## Picking one of the crystals of two elements by its density

Goal: find which of 9 crystals of two elements has a density of 3.7 g/cm³, within 0.3 g/cm³. We calculate the density one candidate at a time with LAK in VASP.

The mean atomic mass is already known for every candidate:

| candidate | mean atomic mass (u) |
|---|---|
| LaH3 (Fm-3m) | 35.48 |
| ZnS (zinc blende) | 48.72 |
| TiSe (zinc blende) | 63.42 |
| ZrTi (P4/mmm) | 69.55 |
| TaCo3 (Cu3Au type) | 89.44 |
| PdGe (CsCl type) | 89.53 |
| EuS (rock salt) | 92.01 |
| BN (zinc blende) | 12.41 |
| HfCo (CsCl type) | 118.71 |

Within crystals of two elements, earlier results show that a higher mean atomic mass mostly means a higher density. The search relies on this rule for these crystals only. We start with LaH3 and get 5.3 g/cm³. Since the value is too high, we try BN, which has a lower mean atomic mass (12.41 u). Result: 3.5 g/cm³. This crystal is the one the search looks for, so it stops here.